**Target mean nearest-neighbour distance for Mg2GeO4 (I-42d): a search over the biaxial strain in the (001) plane**

I looked for the biaxial strain in the (001) plane at which the mean nearest-neighbour distance of Mg2GeO4 (I-42d) reaches 1.813 Å, within 0.001 Å, by calculating it with PET-MAD-S 1.6 in UPET 0.3.1. Only -3, -1.5, 0, +1.5 and +3 % can be used as settings.

I started at 0 %, which gives 1.818 Å. At this point the result was too high. It is known that stretching a crystal usually moves its atoms apart, so the next run used −1.5 % and gave 1.815 Å. A linear estimate from the last two points gives about −2.5 %, so I chose the nearest available setting, −3 %. This yields 1.813 Å. This is within the tolerance of the target, so I stopped the search here.